### TiNbN2 (P4/mmm): setting the uniaxial stress by changing the strain along [110] under uniaxial stress

The target is a uniaxial stress of −2.9 GPa for TiNbN2 (P4/mmm), with a tolerance of 0.6 GPa. The strain along [110] under uniaxial stress is varied, and each setting is calculated with rev-vdW-DF2 in VASP 6.6.1. Only the values -1, -0.5, +0.5 and +1 % can be sampled in the calculations.

The starting point is −1 %. It gives −6.6 GPa.

The value is too low at this point. We moved to −0.5 %, since more stretching needs more tensile stress. The new value is −3.2 GPa.

This value is close enough to the target. The search is complete after two runs.